# Density as a selection criterion for crystals that contain aluminium

The 12 crystals that contain aluminium considered here are calculated one at a time with PBE in the unnamed code, until one gives a density of 11.4 g/cm³ within 0.2 g/cm³. For all candidates the mean atomic mass is available in advance:

```
candidate  structure  mean atomic mass (u)
Al3Ga2As5       Imm2                    60
Na3AlO3         C2/m                    21
Al2O3            R-3                    20
AlRu            C2/c                    64
ScAl3F      P4_2/mcm                    29
Al3Ga3N2       P-3m1                    40
CaAl2Sb2       P-3m1                    68
Al3BN2          R-3m                    20
Al2GaP3        I-4m2                    36
Al6NiPt5      P4/mmm                   100
Al4Ru3          R-3m                    59
ScAl3As4      P6/mmm                    53
```

Within crystals that contain aluminium, earlier work shows that a higher density is mostly found together with a higher mean atomic mass, and candidates are chosen accordingly.

Starting with CaAl2Sb2, one obtains 4.3 g/cm³. With the result below the target, Al6NiPt5 follows, having a mean atomic mass of 100 u, which is higher. Its result is 11.4 g/cm³. With the target of 11.4 g/cm³ met within the tolerance, the search ends here, after two runs, with this crystal.